For RbTiCuN2 (P-4m2), the aim is to find the strain along [001] under uniaxial stress at which the volume per atom becomes 16.50 Å³, within 0.02 Å³. This was done with PBEsol, using GPAW. I should say that runs are possible at -0.75, 0, +0.75 and +1.5 % and at nothing in between.

At 0 %, the first calculation gave 16.40 Å³. The value so far is too low. Since stretching a crystal usually gives it more volume, the next setting belongs on the side that corrects this, so I tried +0.75 %, which gives 16.49 Å³. That meets the target within the tolerance, so there was no need to go further. In all, the search used two runs.